Volume per atom of Al2SbAs (P-4m2) as a function of biaxial strain in the (001) plane

For Al2SbAs (P-4m2), the question is which biaxial strain in the (001) plane gives a volume per atom of 28.2 Å³ within 0.1 Å³. Each run is a revPBE calculation in SIESTA 5.4.2. The answer is limited to the computed settings, which are 0, +1, +2 and +3 %.

At +1 %, the starting point, the result is 27.6 Å³.

The value so far is too low. Since stretching a crystal usually gives it more volume, the next run uses +3 %, which gives 28.2 Å³. This is within the tolerance of the target, and the search ends after two runs.